Setting the mean nearest-neighbour distance of CoNiGe2 (Pmn2_1) by biaxial strain in the (001) plane

The aim here is to find the biaxial strain in the (001) plane at which CoNiGe2 (Pmn2_1) has a mean nearest-neighbour distance of 2.3084 Å, give or take 0.0007 Å. Each run uses PET-OMAD-S in UPET. The available settings are limited to -2, -1, 0, +1 and +2 %.

At +2 %, the first result is 2.3262 Å. So far the result is too high, and stretching a crystal usually moves its atoms apart. That points to +1 %, and the run there gives 2.3192 Å. The last two runs, joined by a straight line, suggest about -0.5 %. At -1 %, the nearest setting on offer, the result is 2.3096 Å. That moved in the right direction, though not far enough. Going on to -2 % gives 2.3063 Å. This one has no exact answer. -2 % and -1 % sit next to each other and their results enclose 2.3084 Å, but both are outside the tolerance. -1 % gives the closest value, 2.3096 Å. Drawing a straight line between the two results, the target would be reached at around -1.4 %.